Using PBEsol in VASP, we calculate the minimum direct gap of 13 films with (001) faces one by one until a value of 0.965 eV, within 0.100 eV, is found. Earlier calculations give the mean nearest-neighbour distance for every candidate, as listed in the following table.

```
candidate,crystal structure,film,mean nearest-neighbour distance (Å)
NaSb(001),P2_1/c,11.0 Å,3.0238
BiVO4(001),I4_1/a,5.8 Å,1.8134
Ta3N5(001),Cmcm,10.2 Å,1.9503
AlN(001),rock salt,4.0 Å,2.0245
Zr3Hf2O10(001),–,"8 Å, Hf at the surface",1.9922
ZnF2(001),rutile,4.7 Å,1.8771
PtSb2(001),Pa-3,6.5 Å,2.5893
ZrTiO4(001),P2/c,7.6 Å,1.9273
MoPbO4(001),I4_1/a,9.0 Å,1.9018
CO2(001),P4_12_12,5.6 Å,1.3109
Mg2ZnO3(001),Immm,13.5 Å,2.0599
CaO(001),rock salt,7.2 Å,2.3487
TiO2(001),Pbcn,7.3 Å,1.8492
```

The choice of candidates follows a trend from earlier results for films with (001) faces: a larger mean nearest-neighbour distance mostly comes with a smaller minimum direct gap. We start with BiVO4(001), which gives 2.702 eV. The value is too high. We therefore turn to CaO(001), whose mean nearest-neighbour distance is larger at 2.3487 Å, and obtain 2.928 eV. With CaO(001), the result departs further from the target, contrary to expectation. Factors other than the mean nearest-neighbour distance therefore matter, and we continue. Since the result exceeds the target, the next candidate has a larger mean nearest-neighbour distance. This is NaSb(001) (3.0238 Å), which gives 0.928 eV. This crystal meets the target, and no further candidates are examined.